**A search among crystals of three elements for a prescribed Debye temperature**

The task is to identify which of 11 crystals of three elements has a Debye temperature of 191 K, within 20 K. The Debye temperature is calculated with PBEsol in VASP, one candidate at a time.

The volume per atom of each candidate is known from earlier calculations and is listed below.

```
candidate,structure,volume per atom (Å³)
Al4RuOs,C2/m,13.730
CsLiSe,P4/nmm,28.008
Zr2Mo3N5,P-6m2,10.710
AlFeMo,I4mm,12.855
ZnAl2Se4,I-4,23.572
K8TeSe3,Pm-3m,38.640
Cd4Te3S,Cm,31.681
Zn3TeS2,P3m1,21.993
CsGaF4,I-4m2,19.682
MgNbPt2,P4/mmm,15.600
HfSnSe,P4/nmm,21.023
```

For crystals of three elements, earlier results indicate that the Debye temperature is mostly lower where the volume per atom is larger. This trend is used to choose the next candidate.

The first calculation, for Al4RuOs, gives 575 K.

This is too high, so a crystal with a larger volume per atom is taken next. The choice is Cd4Te3S, with a volume per atom of 31.681 Å³, and it gives 167 K.

A straight line through the last two results puts the target at a volume per atom of about 30.625 Å³. Of the remaining candidates, CsLiSe comes closest, at 28.008 Å³, and gives 188 K.

This crystal therefore meets the target of 191 K, and the search concludes after three runs.